We want the volume per atom of TaGe2 (P6_222) to come to 15.690 Å³, give or take 0.070 Å³, and we look for the biaxial strain in the (10-10) plane that does this. Each run is a PET-MAD-S 1.6 calculation in UPET 0.3.1. The available settings are -4.5, -3, -1.5 and 0 %, and no others can be used for a run.

Our first calculation is at 0 %. It gives 15.918 Å³. The current value is too high, and since stretching a crystal usually gives it more volume, we choose −1.5 % for the next run. It yields 15.558 Å³. The settings −1.5 % and 0 % are neighbours, and 15.690 Å³ lies between their results. Since neither is close enough, we report −1.5 % as the nearest, with 15.558 Å³. A straight line between the two results would give 15.690 Å³ at about −1.0 %.